Goal: find which of 12 crystals with the antifluorite structure has a maximum zone-centre phonon frequency without LO shift of 520.99 cm⁻¹, within 10.00 cm⁻¹. The maximum zone-centre phonon frequency without LO shift is calculated for one candidate at a time with PBE in Quantum ESPRESSO.

Earlier calculations give the mean nearest-neighbour distance of every candidate:

```
candidate  mean nearest-neighbour distance (Å)
Na2Te                                     3.18
Ba2Si                                     3.46
In2Cd                                     3.03
K2S                                       3.22
Li2S                                      2.47
Cs2Te                                     3.90
K2Te                                      3.55
Mg2Ge                                     2.78
Li2O                                      2.00
Li2Se                                     2.60
Rb2Te                                     3.72
Li2Te                                     2.82
```

Among crystals with the antifluorite structure, a larger mean nearest-neighbour distance has mostly gone with a lower maximum zone-centre phonon frequency without LO shift in earlier results, so that guides which candidate to try.

1. The first candidate is Li2Se. Its maximum zone-centre phonon frequency without LO shift comes out as 339.80 cm⁻¹.
2. To raise the result, the next crystal has a smaller mean nearest-neighbour distance: Li2O, at 2.00 Å. Its calculation gives 519.99 cm⁻¹.

The search ends here, with this crystal as the answer.